Our task is to find the biaxial strain in the (100) plane at which ScAlN2 (P4/mmm) has a volume per atom of 10.14 Å³, within 0.02 Å³. We shall do this by running r2SCAN+D3(BJ) calculations in the unnamed code. We are limited to a fixed set of settings here, namely -0.8, 0, +0.8 and +1.6 %, so no other values can be chosen.

The first run, at 0 %, gives 9.89 Å³. At the moment the value is too low. It helps to recall that stretching a crystal usually gives it more volume. Following this, we choose +1.6 %, and the result is 10.15 Å³. The result is close enough to the target value of 10.14 Å³, so no further runs are needed. An interpolation between the runs suggests that exactly 10.14 Å³ lies at about +1.538 %.